Which biaxial strain in the (0001) plane gives VSnSe2S2 (P3m1) a volume per atom of 20.42 Å³? A deviation of up to 0.03 Å³ is accepted. The volume per atom is calculated with LDA in SIESTA 5.4.2. The choice of setting is limited to -1.6, -0.8, 0, +0.8 and +1.6 %.

A first calculation at 0 % gives 20.54 Å³. The result is too high, and stretching a crystal usually gives it more volume. So −1.6 % is the next setting. It yields 20.27 Å³.

A linear estimate from the last two points gives about −0.71 %. We run the closest available setting, −0.8 %, and get 20.43 Å³. The target is 20.42 Å³, and this result lies within the tolerance. We stop here.